Which biaxial strain in its plane brings ZnHgBr4 (single layer) to the wanted maximum zone-centre phonon frequency without LO shift

At which biaxial strain in its plane does ZnHgBr4 (single layer) reach a maximum zone-centre phonon frequency without LO shift of 166 cm⁻¹, within 1 cm⁻¹? I worked this out with PET-MAD-S 1.6 calculations in UPET 0.3.1. The setup allows runs at 0, +1.2, +2.4 and +3.6 %, but not at any other setting.

At 0 %, the first result was 178 cm⁻¹. After the first result came back too high at an end of the range, the search could only go one way. +2.4 % was next in line and returned 171 cm⁻¹. A linear estimate from the last two runs gives about +4.1 %. Running at +3.6 %, the nearest setting available, gave 167 cm⁻¹. That was close enough, so the search ended after three runs.